## Which of the crystals that contain sulfur has the volume per atom we are after

Among 11 crystals that contain sulfur, I looked for one with a volume per atom of 30.213 Å³, within 0.400 Å³, calculating one at a time with PBEsol in SIESTA.

The mean atomic mass was already known for every candidate, as listed below.

```
candidate         mean atomic mass (u)
TaTlCu2S4 (Ama2)                    80
ZrSnS4 (P-4m2)                      56
ZnCu2SiSe3S (P1)                    61
Hg4Te2SeS (Cm)                     146
PdPt3TeS3 (Pm)                     114
Hf3SnS8 (I-42m)                     76
Mg2Cd3SeS4 (R3m)                    59
HgPbS2 (P3m1)                      118
KCu3S2 (C2/m)                       49
Mg2PbS3 (P-3m1)                     59
ZnPbSeS (P4/mmm)                    96
```

To choose, I relied on what earlier results show for crystals that contain sulfur: where the mean atomic mass is higher, the volume per atom is mostly larger too.

Mg2PbS3 came first and gave 20.447 Å³.

Too low, so I picked Hg4Te2SeS, whose mean atomic mass of 146 u is higher. Its result was 30.830 Å³.

Too high, so I picked HgPbS2, whose mean atomic mass of 118 u is lower. Its result was 29.963 Å³.

So the answer is HgPbS2, at 29.963 Å³. It took three runs.